Here 9 crystals that contain rhodium are searched for a density of 9.16 g/cm³, within 0.20 g/cm³, with one candidate at a time calculated by PBE in VASP 6.6.1. Listed below is the mean atomic mass of every candidate, which is known in advance.

| candidate | mean atomic mass (u) |
|---|---|
| SrRh3 (Fm-3m) | 99.09 |
| KRh (P6/mmm) | 71.00 |
| RhH2 (rutile) | 34.98 |
| KRh (Cmmm) | 71.00 |
| PdRh (rock salt) | 104.66 |
| Rh2C3 (P-3m1) | 48.37 |
| YRh4Ru2 (I4/mmm) | 100.38 |
| AlRh2 (P6/mmm) | 77.60 |
| TiRh (P4/mmm) | 75.39 |

Among crystals that contain rhodium, a higher mean atomic mass has mostly gone with a higher density in earlier results, and this guides the search.

The first candidate is PdRh, and its density comes out as 10.20 g/cm³.

Next, because the value is too high, comes SrRh3, whose mean atomic mass of 99.09 u is lower. Its result is 9.15 g/cm³.

The crystal thus meets the target within the tolerance, and the search ended.